At which biaxial strain in the (010) plane does the strain normal to the plane of Sr2SnS4 (Ama2) come to -1.674 %, within 0.200 %? Calculations with MACE-MPA-0 in MACE answer this. Results are available for -2.4, -1.2, +1.2 and +2.4 %, and nowhere in between.

First, at -1.2 %: 0.981 %. It is known that a crystal that is stretched in a plane usually gets thinner across it. With the current value too high, the next setting is +1.2 %, and it gives -0.895 %.

A linear estimate from the previous two runs gives about +2.2 %. Next comes +2.4 %, the nearest available setting, with -1.720 %. This is within the tolerance, so the search ends here.

Each run mentioned so far is given below, in order of execution.

| strain (%) | normal strain (%) |
|---|---|
| -1.2 | 0.981 |
| 1.2 | -0.895 |
| 2.4 | -1.720 |